Calculations with PET-OMAD-S in UPET are used to find a share of As replaced by P for Ga7Sb3As4 (R3). At that setting, the Debye temperature should equal 306.19 K within 2.00 K. Only the settings 0, 25, 50, 75 and 100 % can be computed. Values between them are not available.

A first calculation at 50 % yields 296.63 K.

This is too low. One run does not show which way to go. A second run is therefore made at 0 %. It gives 282.10 K.

Drawing a straight line through the last two points, we expect the target near 83 %. The run at 75 %, the nearest setting, gives 305.99 K.

This lies within the tolerance of the target, so the search ends.

All runs are collected in the following table. They appear in the order of calculation.

```
share replaced (%)  elastic Debye temperature (K)
50                                         296.63
0                                          282.10
75                                         305.99
```